One candidate at a time, the band gap of 13 crystals that contain carbon is calculated with B3LYP in VASP until one lies within 0.20 eV of 1.77 eV. Structures used here come from an earlier relaxation with PBEsol. For every candidate, the known mean atomic mass is given in the following table.

| candidate | mean atomic mass (u) |
|---|---|
| Ca3TeC (Pm-3m) | 52 |
| CsLuScAsC (Pmm2) | 88 |
| GeSiC2 (P6_3mc) | 31 |
| CaCO3 (R-3c) | 20 |
| HfSiC2 (P3m1) | 58 |
| SiPbC2 (P6_3mc) | 65 |
| KSrCO3F (P-6m2) | 29 |
| VInC2 (R3m) | 47 |
| TiSiC2 (P3m1) | 25 |
| SiC (zinc blende) | 20 |
| SnC (wurtzite) | 65 |
| SiSnC2 (P-4m2) | 43 |
| TiC2O6 (C222) | 19 |

Guiding the choice is a trend seen in earlier results for crystals that contain carbon, where a higher mean atomic mass mostly goes with a smaller band gap.

1. Starting with TiC2O6, the calculation gives 4.55 eV.
2. Since the result is above the target, the next candidate has a higher mean atomic mass. The choice is Ca3TeC (52 u), which gives 0.46 eV.
3. Linear estimation from the last two results suggests a mean atomic mass of about 41 u. With 43 u, SiSnC2 is the nearest candidate left. It yields 2.56 eV.
4. According to a straight line through the last two points, a mean atomic mass of about 46 u should meet the target. The closest remaining choice, VInC2 at 47 u, gives 1.66 eV.

Here the search stops, since this crystal meets the target within the tolerance.